# Picking one of the crystals that contain zirconium by its band gap

Out of 17 crystals that contain zirconium, I wanted one whose band gap came to 1.636 eV within 0.100 eV. I ran LDA calculations in PySCF, one candidate after another. Before these runs, the structures had already been relaxed with PBEsol.

Here is the mean atomic mass for each candidate, which was known beforehand.

\begin{tabular}{lrr}
\hline
candidate & structure & mean atomic mass (u) \\
\hline
Ba3ZrSn2O9 & P-3m1 & 59 \\
Sr2ZrPbO6 & P4/mmm & 57 \\
ZrSiO4 & I4\_1/amd & 31 \\
ZrSe2 & P4\_2/nmc & 83 \\
ZrHfSe4 & I-4m2 & 98 \\
ZrSi3GeSnN8 & R3m & 34 \\
ZrTiSi2 & Pmmm & 49 \\
ZrTiPb2O6 & P4mm & 65 \\
ZrMn6Sn6 & P6/mmm & 87 \\
Ba2ZrSnO6 & P4/mmm & 58 \\
PbZrO3 & cubic perovskite & 69 \\
ZrGeO4 & Cmmm & 38 \\
ZrTaGe2 & Pmm2 & 104 \\
ZrSiO4 & Cmmm & 31 \\
ZrCu2Bi2 & P-3m1 & 127 \\
ZrTaN2 & P-3m1 & 75 \\
BaZrCl2O2 & P4mm & 55 \\
\hline
\end{tabular}

For crystals that contain zirconium, a higher mean atomic mass had mostly gone with a smaller band gap in earlier results. I chose candidates with that in mind.

My first pick was ZrHfSe4, with a result of 0.000 eV.

The result was below the target, so the next candidate needed a lower mean atomic mass. I chose ZrTiPb2O6 (65 u), which gave 1.665 eV.

With this crystal inside the tolerance, the search was complete after two runs.